**SiC (P3m1): setting the volume per atom by strain along [0001] under uniaxial stress**

The question is which strain along [0001] under uniaxial stress brings the volume per atom of SiC (P3m1) to 10.41 Å³, within 0.02 Å³. Calculations with PBEsol in Quantum ESPRESSO answer it. The available settings are -2, -1, 0, +1 and +2 %. No others can be run.

First setting: 0 %. Result: 10.33 Å³. So far the result is too low. Since stretching a crystal usually gives it more volume, the next setting is +2 %. It gave 10.50 Å³. A straight line through the last two results points to roughly +0.9 %. The next run uses +1 %, the nearest setting. It yields 10.41 Å³. This meets the target of 10.41 Å³ within the tolerance. The search stops after three runs.